This search uses PBE in the unnamed plane-wave code to find the strain along [001] under uniaxial stress at which NaLiSb2Se4 (Pmm2) reaches a volume per atom of 25.669 Å³ within 0.030 Å³. The calculations can only be run at the following settings: -1, 0, +1 and +2 %.

We begin at +2 % and obtain 25.847 Å³. The result so far is too high. Since stretching a crystal usually gives it more volume, the next setting should lie on the side that corrects this, so we ran 0 %, which gave 25.476 Å³. The last two runs define a straight line, and it meets the target at about +1.0 %. Since +1 % is the nearest setting we can use, we run there and find 25.661 Å³. That is close enough to the target of 25.669 Å³, and no further runs were needed. In total the search took three runs.

Here are the same runs again as a table, in the order in which they were made.

| strain (%) | volume per atom (Å³) |
|---|---|
| 2 | 25.847 |
| 0 | 25.476 |
| 1 | 25.661 |